Which biaxial strain in the (001) plane puts the in-plane stress of LaMn2Si2 (I4/mmm) at -2.33 GPa, allowing 0.50 GPa either way? Runs with PET-OMat-S in UPET 0.3.1 provide the answer. The calculations could be run only at -3, -1.5, +1.5 and +3 %.

We start at +3 %. The result is 4.07 GPa. The result is too high. Basic physics says that more stretching needs more tensile stress. This makes -1.5 % the sensible next setting. It returns -2.50 GPa. It lies within the tolerance of the target. No further run is needed.